## Locating a target value of band gap among crystals that contain arsenic

This section describes a search among 12 crystals that contain arsenic for a band gap of 1.83 eV (tolerance 0.07 eV). Candidates were calculated sequentially with HSE03 in VASP. All calculations used structures that had been relaxed beforehand with PBEsol.

The following table gives the known mean atomic mass for every candidate.

| candidate | mean atomic mass (u) |
|---|---|
| Al3BAs4 (P-43m) | 48.93 |
| Mg3As2 (Pn-3m) | 44.55 |
| K4ZnAsP (R3m) | 46.81 |
| AlIn3SbAs3 (P3m1) | 89.75 |
| K2CuAsCl6 (Fm-3m) | 42.94 |
| AlGa3AsP3 (Amm2) | 50.50 |
| AlGaIn2SbAs3 (Pmm2) | 84.11 |
| RbSr2AsBr2 (P-6m2) | 82.57 |
| Al8Sb4AsP3 (R3m) | 54.42 |
| Al4AsP3 (Amm2) | 34.47 |
| AlGa5As2N4 (P3m1) | 48.46 |
| Al3SbAs2 (I-4m2) | 58.76 |

Earlier results for crystals that contain arsenic show that those with a higher mean atomic mass mostly have a smaller band gap, and this trend was used to guide the choice of candidates.

The first candidate is Al8Sb4AsP3, for which the band gap comes out at 0.89 eV. As the result falls short of the target, we turned to Al4AsP3, whose mean atomic mass is lower (34.47 u). The calculated value is 1.84 eV. This crystal meets the requirement, and no further candidates were examined.